Target: a density of 7.5 g/cm³ for Li2Ag4O3 (P-3m1), within 0.1 g/cm³. Calculations with PBEsol in VASP 6.6.1 search over pressure. Only the settings 0, 2, 4, 6 and 8 GPa are available for runs.

The first run, at 0 GPa, gives 7.3 g/cm³. The value so far is too low. Since pressure raises the density, the next run uses 4 GPa, which gives 7.7 g/cm³. On a straight line through the last two points, the target lies at about 2.0 GPa. A run at the nearest setting, 2 GPa, gives 7.5 g/cm³. That is close enough to 7.5 g/cm³, within tolerance, so no further run is made.